The biaxial strain in the (0001) plane is sought at which the refractive index at 193 nm of Zr2PtS6 (P-31m) comes to 2.08 (tolerance 0.01). Method: HSE06+D3 in VASP 6.6.1. Runs can be made at -1, 0, +1 and +2 % only.

At 0 %: 2.02. The value falls short of the target. A second run at +1 %, to find the direction, gives 2.00. That went the wrong way, so −1 % is tried instead and gives 2.08. This matches 2.08 within the tolerance. The search ends after three runs.